Matching a target formation energy within crystals of space group Pm

Problem: from 10 crystals of space group Pm, find a crystal with a formation energy of −0.3533 eV/atom (tolerance 0.0700 eV/atom). The formation energy is computed with PBEsol in VASP 6.6.1 for one candidate at a time. The mean nearest-neighbour distance of each candidate is known from earlier calculations and is listed below.

```
candidate,mean nearest-neighbour distance (Å)
Ga3In5Sb4P4,2.55
Sc4AlInN6,2.19
Zn3Pt3Ge2,2.54
Sc3AlO6,1.98
ZrHfTa2Si4,2.53
Ni2AgPdSi4,2.35
Ga3In3Sb3AsP2,2.51
ZrGe2SnO6,1.95
CoNiPdPt,2.59
Na10In2Se7S,2.71
```

Earlier results for crystals of space group Pm show that those with a larger mean nearest-neighbour distance mostly have a higher formation energy. This guides the choice of candidates.

We start with Ga3In5Sb4P4, which gives −0.1135 eV/atom.

A candidate with a smaller mean nearest-neighbour distance should bring the value down. The next one is Ga3In3Sb3AsP2, whose mean nearest-neighbour distance is 2.51 Å, and it gives −0.1399 eV/atom.

The last value is too high. Choosing a smaller mean nearest-neighbour distance leads to Sc4AlInN6, with a mean nearest-neighbour distance of 2.19 Å, which gives −1.5182 eV/atom.

This is too low, so a crystal with a larger mean nearest-neighbour distance is taken next: Ni2AgPdSi4, with 2.35 Å. It gives −0.2932 eV/atom.

In total four runs were needed, and the crystal found is Ni2AgPdSi4, with −0.2932 eV/atom.